To locate the pressure giving a mean nearest-neighbour distance of 1.7734 Å (within 0.0020 Å) for Ge2SiN4 (P2_1/m), a series of PET-OMat-S calculations was run in UPET 0.3.1. The grid of settings comprised 0, 4, 8 and 12 GPa only.

At 0 GPa, the initial calculation yielded 1.7883 Å. The run so far had given a value that was too high. The next setting, 8 GPa, was taken on the side indicated because pressure usually brings the atoms closer together. It yielded 1.7677 Å.

A linear estimate from the last two runs placed the target near 5.8 GPa, so the next run was made at 4 GPa, the closest available setting. It gave 1.7776 Å. The search ended without a suitable setting. The results for the neighbouring settings 4 GPa and 8 GPa bracketed the target of 1.7734 Å, yet both lay outside the tolerance. Of the two, 4 GPa came closest, giving 1.7776 Å, and a straight line between them reached the target at roughly 5.7 GPa.

The following table summarizes every run carried out for this section, in chronological order.

\begin{tabular}{lr}
\hline
pressure (GPa) & mean nearest-neighbour distance (Å) \\
\hline
0 & 1.7883 \\
8 & 1.7677 \\
4 & 1.7776 \\
\hline
\end{tabular}